Goal: a mean nearest-neighbour distance of 1.8949 Å for Si5SnC6 (P3m1), within 0.0005 Å, by adjusting the biaxial strain in the (0001) plane. Calculations: PBEsol, GPAW. Runs are possible at -2.4, -1.6, -0.8 and 0 % and at no other settings.

Starting at 0 %, I get 1.9013 Å. The result so far is too high. Since stretching a crystal usually moves its atoms apart, I moved to -0.8 %, which gives 1.8983 Å.

By a straight line through the two latest results the target lies at about -1.71 %. At -1.6 %, the closest available, I get 1.8950 Å. The target of 1.8949 Å is met within the tolerance, and the search stops.